Which of 13 crystals that contain boron has a formation energy of −1.698 eV/atom, within 0.100 eV/atom? The formation energy is calculated for one candidate at a time with SevenNet-l3i5+D3(BJ) in SevenNet.

Previous calculations give the following mean nearest-neighbour distances for the candidates.

| candidate | mean nearest-neighbour distance (Å) |
|---|---|
| GaBPN (R3m) | 1.7526 |
| GaInB2N4 (P-42m) | 1.7429 |
| Rb3Ta3B2O12 (P-62m) | 1.8605 |
| Rb2KTa3B2O12 (Amm2) | 1.8566 |
| B5SbAs2P2 (Imm2) | 2.0342 |
| ZnB2I8 (P-3m1) | 2.2962 |
| Mg2B2O5 (P-1) | 1.5092 |
| TlCu2BSe4 (I-4) | 2.2471 |
| LiPbBO4 (I-4) | 1.6369 |
| InBPN (R3m) | 1.8071 |
| Al2GaB3N6 (Cm) | 1.6107 |
| ScAlB2N4 (P-42m) | 1.7310 |
| NaCdBO3 (C2/c) | 1.7260 |

The selection is guided by a trend seen in earlier results for crystals that contain boron: those with a larger mean nearest-neighbour distance tend to have a higher formation energy. The search starts with ScAlB2N4, and the result is −0.933 eV/atom. The result is too high, so a crystal with a smaller mean nearest-neighbour distance is taken next: Mg2B2O5, with a mean nearest-neighbour distance of 1.5092 Å. It gives −2.687 eV/atom. A straight line through the last two results puts the target at a mean nearest-neighbour distance of about 1.6343 Å. Of the remaining candidates, LiPbBO4 comes closest (1.6369 Å), and it gives −1.706 eV/atom. This is the crystal that was sought, and the search ends here.